The biaxial strain in the (11-20) plane required for a chosen in-plane stress in Sr2LaRuO6 (R-3)

The problem is to find the biaxial strain in the (11-20) plane at which the in-plane stress of Sr2LaRuO6 (R-3) reaches −5.849 GPa, within 0.500 GPa. Calculations with MACE-MPA-0 in MACE are used to answer it. The admissible settings for a run are -3, -1.5, +1.5 and +3 %. No other values can be treated.

The first run, at +3 %, gives 4.654 GPa. As the value found so far is too high and more stretching needs more tensile stress, the search continues with +1.5 %. The result at this setting is 2.508 GPa. A straight line through the last two runs reaches the target at about −4.3 %. The nearest available setting is −3 %, which gives −6.011 GPa. This lies within the tolerance of the target, and the search ends here after three runs.